Target: a minimum direct gap of 0.64 eV for HfTeSe (single layer), within 0.03 eV, to be reached by adjusting the biaxial strain in its plane. Runs use HSE06 in VASP. These calculations use structures previously relaxed with PBE. Possible settings: 0, +1.2, +2.4 and +3.6 % only.

The first run, at 0 %, gives 0.27 eV. The first run used an extreme setting and gave a value that is too low, so only settings on one side remain. Next is +1.2 %, which gives 0.46 eV. A straight line through the last two runs reaches the target at about +2.3 %. The nearest available setting is +2.4 %, which gives 0.66 eV. This is within the tolerance, so the search ends.